### A target band gap among films that contain indium

Using LDA in CP2K, we calculate the band gap of 9 films that contain indium one at a time until one lies within 0.1 eV of 1.4 eV.

The following table gives the mean nearest-neighbour distance of the candidates, taken from earlier calculations.

```
candidate         crystal structure                     film  mean nearest-neighbour distance (Å)
In2TlHg(11-20)                    –   7 Å, Tl at the surface                               3.0061
InAgSe2(110)                  I-42d                    6.4 Å                               2.5428
In2SbAs(110)                  I-42d                    8.9 Å                               2.6547
Al3InBAs5(11-20)                R3m                    3.9 Å                               2.2808
Al2In3(001)                       –  11 Å, Al at the surface                               3.0991
Al2InSbAs2(100)                Imm2                   10.5 Å                               2.4918
Al2In(11-20)              CdI2 type                    6.0 Å                               2.8059
YIn2N3(001)                       –   7 Å, In at the surface                               2.3363
AlInAs2(11-20)                 P3m1                   10.4 Å                               2.4706
```

Within films that contain indium, earlier results show that the band gap is mostly smaller when the mean nearest-neighbour distance is larger. Candidates are chosen with this in mind.

The first candidate is Al2InSbAs2(100). Its band gap comes out as 0.6 eV.

The value is too low. Al3InBAs5(11-20), with a smaller mean nearest-neighbour distance of 2.2808 Å, comes next and gives 1.4 eV.

This is the crystal the search was looking for.